Mean nearest-neighbour distance of BaTe (rock salt) as a function of pressure

The pressure at which the mean nearest-neighbour distance of BaTe (rock salt) reaches 3.443 Å, within 0.003 Å, is sought by calculations with PBEsol in GPAW 26.7.0. Runs are possible only at the following settings: 0, 0.5, 1 and 2 GPa.

The initial calculation is performed at 0 GPa and yields 3.477 Å. The value obtained so far is too high. Since pressure usually brings the atoms closer together, 0.5 GPa was run next, and 3.459 Å was obtained. A straight line through the last two runs reaches the target at about 0.94 GPa. The nearest available setting, 1 GPa, gives 3.443 Å. This is within the tolerance, and the search ends after three runs.